### Searching among single layers for a target electron affinity

Which of 15 single layers has an electron affinity of 4.852 eV, within 0.100 eV? To find out, the electron affinity was calculated for one candidate after another with rVV10 in the unnamed code.

Earlier calculations give the band gap for every candidate, as shown in the following table.

| candidate | band gap (eV) |
|---|---|
| Al2GaTe3 | 1.6 |
| PtSnSe4 | 0.8 |
| NbBr2O | 0.8 |
| Mo5Te2Se8 | 1.3 |
| GeSnBi4Te8 | 0.7 |
| Nb2Sn3S10 | 0.4 |
| Ge3As2P | 1.4 |
| MoSe2 | 1.4 |
| MgCl2 | 5.9 |
| ThTe2I2 | 1.4 |
| GeSnBi4S8 | 0.7 |
| GeSnF4 | 3.9 |
| SnS2 | 1.4 |
| As2Te2S | 0.9 |
| PtGeSe2S2 | 1.1 |

Earlier results for single layers show that those with a larger band gap mostly have a smaller electron affinity, and this was used to guide the choice of candidates.

For the first candidate, GeSnBi4S8, the electron affinity is 5.415 eV.

The value is above the target, so the next candidate has a larger band gap. This is Al2GaTe3 (1.6 eV), which gives 3.593 eV.

A linear estimate based on the last two results suggests a band gap of about 1.0 eV. Of the remaining crystals, As2Te2S (0.9 eV) lies nearest to this, and its result is 4.280 eV.

The value is below the target, so the next candidate has a smaller band gap. This is PtSnSe4 (0.8 eV), which gives 4.837 eV.

This lies close enough to the target of 4.852 eV, so the search ended with this crystal after four runs.